A search was made for the biaxial strain in the (010) plane at which the mean nearest-neighbour distance of ZrTiSi4 (Pmmn) equals 2.5503 Å to within 0.0009 Å, using PBE as implemented in CP2K 2026.2. Calculations are available only at 0, +1, +2 and +3 %, so the search is confined to these settings.

A first run at 0 % produces 2.5447 Å.

It is known that stretching a crystal usually moves its atoms apart. As the result so far was too low, the search continued with +1 %, yielding 2.5499 Å. This lies within the tolerance, and the search ended there.